Among 12 crystals that contain titanium, I look for a formation energy of -1.1400 eV/atom within 0.0900 eV/atom. Each candidate is calculated in turn with PBEsol in Quantum ESPRESSO. I start from the volume per atom values of the candidates, known from earlier calculations and collected in the following table.

| candidate | structure | volume per atom (Å³) |
|---|---|---|
| HfTi3N4 | R-3m | 9.84 |
| Ti4CN | I-4m2 | 12.68 |
| Zr2HfTiO8 | P-42m | 10.70 |
| ZrTi2TaSi4 | Pmmm | 15.32 |
| TiWO4 | Cmmm | 10.75 |
| Zr2Ti2NbN5 | C2/m | 10.56 |
| Ca2TiReO6 | Fm-3m | 11.53 |
| TiTaPb2O6 | I4/m | 12.58 |
| Zr2TiNb2N5 | R-3m | 10.74 |
| TiTaWN3 | Pm | 10.02 |
| TiMoGe | P3m1 | 16.14 |
| Ti3SiO8 | R-3 | 8.94 |

Since earlier results for crystals that contain titanium mostly pair a larger volume per atom with a higher formation energy, I use the volume per atom to pick which candidate to try. Ca2TiReO6 is calculated first and gives -2.6410 eV/atom. Too low. A crystal with a larger volume per atom comes next, namely ZrTi2TaSi4 at 15.32 Å³, which gives -0.5274 eV/atom. The result exceeds the target. I therefore choose Ti4CN, whose volume per atom is smaller at 12.68 Å³, and obtain -1.0778 eV/atom. I therefore take this crystal as the one I was looking for, since its result meets the target within the tolerance. In total I made three runs.